Sought: the share of Mg replaced by Cd that gives MgZnSeS (P3m1) a lattice parameter c of 6.714 Å ± 0.009 Å. Method: PBE. Program: the unnamed code. Calculations are available only at 0, 33.3, 66.7 and 100 %.

At 100 %, the calculation yields 6.829 Å. Run 1 was placed at a boundary setting and returned a value above the target. All remaining candidates lie on one side of it. The next run, at 33.3 %, returned 6.711 Å. This satisfies the tolerance for the target value 6.714 Å, and the search ends after two runs.